# Determination of the share of Si replaced by Ge at which Si3N4 (P6_3/m) attains a target lattice parameter a

Target: a lattice parameter a of 7.66 Å (tolerance 0.03 Å) for Si3N4 (P6_3/m), adjusted through the share of Si replaced by Ge. Method: r2SCAN, the unnamed code. Calculations are available only at 0, 33.3, 50, 83.3 and 100 %.

The first run, at 50 %, gives 7.84 Å.

This is above the target. A single run does not show which direction to take, so a second run was made at 100 %, giving 8.04 Å.

From a straight line through the previous two runs, the target is expected at about 5 %. The next run was therefore made at 0 % and gives 7.61 Å.

The target lies between the results at 0 % and 50 %, so the next run was made at 33.3 %, which gives 7.74 Å.

The search ends without a setting within the tolerance. The target of 7.66 Å falls between the results at 0 % and 33.3 %, which are neighbours. Of these, 0 % comes closest with 7.61 Å. A linear estimate puts the target at about 13 %.

The runs are collected below in the order in which they were made.

```
share replaced (%)  a (Å)
50                   7.84
100                  8.04
0                    7.61
33.3                 7.74
```